Crystals that contain tin: locating a target mean nearest-neighbour distance

This entry seeks, among 9 crystals that contain tin, one with a mean nearest-neighbour distance of 2.6561 Å, within 0.0200 Å. The mean nearest-neighbour distance is calculated for one candidate at a time with WC in SIESTA.

The mean atomic mass of each candidate is already known:

```
candidate           structure  mean atomic mass (u)
Mg2Ge3Sn3O8                Pm                 46.91
CuPdSn2                  Pnnm                101.85
Cu2ZnSnS4                 I-4                 54.93
Zn2SiSnBi4                I-4                139.18
SrZr2SnO6                Cmmm                 48.48
Ag3Pd3Sn2                 R3m                110.04
Sn2SeO3                  R-3m                 60.73
SiSn              zinc blende                 73.40
SnPbO3       cubic perovskite                 74.78
```

In earlier results for crystals that contain tin, crystals whose mean atomic mass is higher mostly had a larger mean nearest-neighbour distance. The search follows this rule within the family.

The first candidate is Cu2ZnSnS4, with a mean nearest-neighbour distance of 2.3130 Å.

Since the result falls short of the target, CuPdSn2 follows, its mean atomic mass being higher at 101.85 u. The result is 2.6636 Å.

This is the crystal the search was looking for, found after two runs.